Among 12 crystals that contain gallium I want to find one with a mean nearest-neighbour distance of 2.641 Å, within 0.020 Å. The mean nearest-neighbour distance is computed with MS-B86bl in VASP for one candidate after another. The following table gives the mean atomic mass of the candidates, which is known beforehand.

```
candidate           mean atomic mass (u)
Ga2AsN (P-4m2)                      57.1
Ga2InBi2As (I-4m2)                 124.5
Ga2InAsP2 (I-4m2)                   65.2
YGaCO (P6_3mc)                      46.7
Ga2InSb2As (I-4m2)                  95.5
Ga6SbP5 (P3m1)                      57.9
GaCuS2 (I-42d)                      49.3
GaAs (zinc blende)                  72.3
GaIn3As4 (Pm-3m)                    89.2
Ga2Cu2SeS3 (C2)                     55.2
GaAlN2 (Pmn2_1)                     31.2
GaS (rock salt)                     50.9
```

Earlier results for crystals that contain gallium show that those with a higher mean atomic mass mostly have a larger mean nearest-neighbour distance. I use this to guide my choice.

1. For Ga2InBi2As, the first candidate, I find 2.681 Å.
2. That is too high, so I turn to a crystal with a lower mean atomic mass: Ga2InSb2As, at 95.5 u. It gives 2.631 Å.

That meets the target 2.641 Å within the tolerance, so the search ends with this crystal.